The question is which thickness of a film with (110) faces brings the ionisation energy of GaP (zinc blende) to 5.358 eV, within 0.010 eV. Calculations with PBE in GPAW 26.7.0 answer it. All crystal structures come from an earlier relaxation with PBEsol. The set of possible settings is limited to 3.8, 5.8, 7.7 and 9.6 Å.

First setting: 7.7 Å. Result: 5.325 eV. The value is too low, and one run gives no direction. So the next run is at 5.8 Å. It gives 5.353 eV. This is close enough to 5.358 eV. The search is complete.